Using PBE in VASP, we calculate the volume per atom of 13 crystals of space group P4/mmm one by one until we find a value within 0.20 Å³ of 12.27 Å³.

We already have the mean atomic mass for all candidates, as listed here.

```
candidate   mean atomic mass (u)
ScAlBi2O6                  58.59
HfVCN                      63.86
Al4NiCu                    38.36
Sr2HfNbO6                  54.26
Tb4Ga16Co3                 83.83
MnCdPb2O4                  80.72
Co2Pd2N                    68.94
ScTaSn2O6                  55.93
ZrHfSiC                    77.45
TiAl4Fe15                  49.67
TiNbAl6                    37.83
ZnAg                       86.62
Ba2TaBiO6                  76.06
```

We rely on a trend seen earlier for crystals of space group P4/mmm: where the mean atomic mass is higher, the volume per atom is mostly larger as well. This helps decide which candidate comes next.

Run 1: ScTaSn2O6, giving 13.59 Å³.

To bring the value down toward the target, we try a lower mean atomic mass. TiAl4Fe15, at 49.67 u, gives 12.20 Å³.

This crystal meets the target of 12.27 Å³ within the tolerance, so it is the one we were looking for, found after two runs.